This search looks for a crystal with an effective electron mass of 0.18 mₑ, within 0.01 mₑ, among 11 crystals that contain gallium. The effective electron mass is calculated with PBE in VASP, one candidate at a time.

Earlier calculations give the band gap for every candidate. They are listed below.

```
candidate   structure  band gap (eV)
Sr2GaSbO6        I4/m            1.3
ScGaO3            R3c            3.6
Al2Ga3BN6        P3m1            2.6
Zn2GaInO5    P6_3/mmc            1.2
LaGa2BiO6         R32            2.4
MgGa2N2          R-3m            1.4
AlGa2InO6       P-3m1            2.0
Ga2InP3            R3            0.8
Al2GaIn2N5         Cm            1.1
Al2Ga5InN8         Cm            1.6
Sc2GaInO6       P-3m1            2.0
```

The choice of candidates is guided by earlier results for crystals that contain gallium. In these, the effective electron mass is mostly larger when the band gap is larger.

1. The search begins with Al2GaIn2N5, which gives an effective electron mass of 0.15 mₑ.
2. Since the value is too low, the next crystal needs a larger band gap. MgGa2N2 has a band gap of 1.4 eV. Its calculated value is 0.16 mₑ.
3. This result is too low. The next candidate therefore has a larger band gap. It is Al2Ga5InN8, with a band gap of 1.6 eV. Its result is 0.18 mₑ.

This is the crystal the search was looking for. It was found after three runs.